Sought is the one among 8 crystals of space group C2/m that contain sulfur whose shear modulus equals 11.01 GPa within 0.40 GPa. Each candidate is calculated in turn with SevenNet-0+D3(BJ) using SevenNet 0.13.0.

Listed below is the formation energy for each candidate, as found in earlier calculations.

```
candidate  formation energy (eV/atom)
Sn3Se2S4                       -0.495
ZrHf4S10                       -1.676
PtSn2S6                        -0.494
Sn2Se3S                        -0.446
Bi4Se3S3                       -0.443
Sb4Te3S3                       -0.193
Hf2SnS6                        -1.313
PtSnSe2S2                      -0.392
```

For crystals of space group C2/m that contain sulfur, earlier results point to a trend: a higher formation energy mostly comes with a lower shear modulus. The choice of candidates follows it.

A first calculation, for PtSnSe2S2, yields a shear modulus of 12.39 GPa.

Since the result is too high, the next candidate has a higher formation energy. Sb4Te3S3, with -0.193 eV/atom, gives 10.99 GPa.

This is the crystal that was looked for, and the search ends here.